The question here is what biaxial strain in the (001) plane brings the band gap of Na2MgGeO4 (C2/m) to 2.96 eV, within 0.02 eV. Runs with PBEsol in VASP are used to find it. The settings covered by the runs are -3, -1.5, 0, +1.5 and +3 %. No other settings can be checked with this data.

The first setting tried is 0 %, and the result is 2.80 eV.
The value is below the target, and a single run does not show the direction to take. A second run at -3 % gives 3.02 eV.
A linear estimate from the last two runs gives about -2.2 %. The next run is therefore at -1.5 %, the nearest available setting, and the result is 2.91 eV.
The search ends without a match. Of the available settings, -3 % and -1.5 % are neighbours, and their results fall on either side of 2.96 eV. Neither lies within the tolerance. The nearer one is -1.5 %, at 2.91 eV. Interpolating linearly between them gives about -2.2 % for the target.

All runs from this section appear in the table that follows, listed in the order they were made.

```
strain (%)  band gap (eV)
0                    2.80
-3                   3.02
-1.5                 2.91
```